## Formation energy screening of crystals that contain gallium

The task is to find which of 8 crystals that contain gallium has a formation energy of −0.20 eV/atom, within 0.03 eV/atom. We calculate the formation energy one candidate at a time with r2SCAN in VASP 6.6.1. The table below lists the known mean atomic mass of each candidate.

```
candidate  structure  mean atomic mass (u)
Ga2InSb3        Imm2                   103
Al4GaSb5        Imm2                    79
GaB3N4         P-43m                    20
AlGa2As2P         Pm                    58
GaNiIrBi      Pmn2_1                   132
ScGaN2          P3m1                    36
GaTlTeSe        P4mm                   120
Ga2InBP4        P3m1                    49
```

For crystals that contain gallium, earlier results link a higher mean atomic mass to a higher formation energy in most cases, and the search follows this trend.

Starting with GaB3N4, we obtain −0.84 eV/atom. Too low. The next choice is Al4GaSb5, with a higher mean atomic mass of 79 u, and it returns −0.25 eV/atom. Below target. Next comes GaTlTeSe, with a higher mean atomic mass (120 u), and the result is −0.11 eV/atom. A straight line through the last two results puts the target at a mean atomic mass of about 94 u. The closest remaining candidate is Ga2InSb3, at 103 u, and it gives −0.22 eV/atom. This crystal fits the target of −0.20 eV/atom, and the search stops here.